The question is which of 13 films that contain gallium has a minimum direct gap of 0.933 eV, within 0.080 eV. The minimum direct gap is calculated for one candidate at a time with r2SCAN in VASP. Values of the mean nearest-neighbour distance from earlier calculations are available for all candidates and are collected below.

| candidate | crystal structure | film | mean nearest-neighbour distance (Å) |
|---|---|---|---|
| Al4GaAsP4(010) | Cm | 7.8 Å | 2.338 |
| GaIn2Sb3(100) | Imm2 | 6.8 Å | 2.723 |
| Ga2In3Sb2As3(11-20) | R3m | 6.5 Å | 2.586 |
| Ga2O3(100) | C2/m | 6.0 Å | 1.867 |
| GaAgSe2(110) | I-42d | 4.2 Å | 2.394 |
| Ga3AlN4(010) | Cm | 6.3 Å | 1.856 |
| Ga4CdAs4S(11-20) | R3m | 4.0 Å | 2.369 |
| Al3Ga3Sb2As3P(010) | Cm | 18.4 Å | 2.449 |
| AlGaInAs3(11-20) | P3m1 | 6.2 Å | 2.470 |
| Ga3In2As5(010) | Cm | 6.2 Å | 2.483 |
| Ga6As5P(010) | Cm | 17.9 Å | 2.407 |
| ZnGa2S4(101) | I-42m | 18.6 Å | 2.260 |
| GaB2N3(100) | Imm2 | 4.1 Å | 1.554 |

Among films that contain gallium, earlier results indicate that a larger mean nearest-neighbour distance mostly goes with a smaller minimum direct gap. The search uses this as a guide. Beginning with GaB2N3(100), the calculation yields a minimum direct gap of 1.538 eV. This is above the target, so a crystal with a larger mean nearest-neighbour distance is taken next. The choice is Ga3AlN4(010), whose mean nearest-neighbour distance is 1.856 Å, and it gives 2.441 eV. Contrary to the rule of thumb, the calculation for Ga3AlN4(010) moved the result away from the target. The mean nearest-neighbour distance is thus not all that matters, and further candidates are examined. As the value is too high, a candidate with a larger mean nearest-neighbour distance is selected, namely Ga3In2As5(010), with 2.483 Å. Its result is 0.909 eV. This crystal is therefore the one sought, and the search ends here.